Among 11 films with (110) faces, I look for one with an electron affinity of 1.6 eV, allowing 0.2 eV either way. Each candidate is calculated separately with LDA in Quantum ESPRESSO. For the structures themselves I relied on a prior relaxation with PBEsol. I start from the band gap of each candidate, known from earlier calculations:

```
candidate          crystal structure                     film  band gap (eV)
Ti3Sn3Se2S10(110)                  –   8 Å, Se at the surface            0.5
LiI(110)                   rock salt                    6.3 Å            3.1
TiSnS4(110)                        –    8 Å, S at the surface            0.5
TiO2(110)                     rutile                   13.0 Å            2.0
CsCl(110)                  rock salt                    4.9 Å            4.4
GeO2(110)                     rutile                   12.5 Å            1.4
In2SbAs(110)                       –   9 Å, Sb at the surface            0.5
Zn5Se2S3(110)                      –  10 Å, Se at the surface            2.0
HgS(110)                 zinc blende                   16.6 Å            0.1
NaHO(110)                     P2_1/m                    9.4 Å            2.8
NaBr(110)                  rock salt                   12.6 Å            3.4
```

Among films with (110) faces, a larger band gap mostly goes with a smaller electron affinity, as earlier results show. This tells me which candidate to try.

I begin the search with Ti3Sn3Se2S10(110) and obtain an electron affinity of 5.8 eV.

Too high, so the next candidate should have a larger band gap. I pick NaBr(110), with 3.4 eV, which gives 2.7 eV.

Fitting a straight line through the two latest results, I estimate a band gap of about 4.4 eV. No remaining crystal is closer than CsCl(110), with 4.4 eV, which gives 1.5 eV.

That matches the target of 1.6 eV, and I stop after three runs.